For Rh3Pb2S2 (R-3m), we need the biaxial strain in the (0001) plane at which its in-plane stress comes to 2.17 GPa within 0.40 GPa. We find it with LDA runs in SIESTA. Runs can only be done at -2, -1, +1 and +2 %.

We start at -1 % and obtain -2.37 GPa. So far the result is too low. Given that more stretching needs more tensile stress, +2 % is the natural next step, and it gives 3.84 GPa. A straight line through the last two runs reaches the target at about +1.2 %. The nearest available setting is +1 %, which gives 2.07 GPa. The target of 2.17 GPa is thus met within the tolerance after three runs.

All runs, in the sequence in which they were carried out, are collected here.

| strain (%) | in-plane stress (GPa) |
|---|---|
| -1 | -2.37 |
| 2 | 3.84 |
| 1 | 2.07 |